Determination of the strain along [0001] under uniaxial stress at which NaAuTe (P6_3/mmc) attains a specified volume per atom

At which strain along [0001] under uniaxial stress does the volume per atom of NaAuTe (P6_3/mmc) come to 27.64 Å³, to within 0.02 Å³? This is answered here by PBE calculations using VASP 6.6.1. No settings other than -1, -0.5, 0, +0.5 and +1 % are available for runs.

The initial run is carried out at 0 % and gives 27.71 Å³.

The current value being too high, the next setting is taken on the side indicated by the fact that stretching a crystal usually gives it more volume. At −0.5 %, 27.59 Å³ is found.

The search ends without a suitable setting. The neighbouring settings −0.5 % and 0 % give results on either side of the target, 27.64 Å³, and both lie outside the tolerance. The nearest result, 27.59 Å³, belongs to −0.5 %. Linear interpolation places the target at about −0.29 %.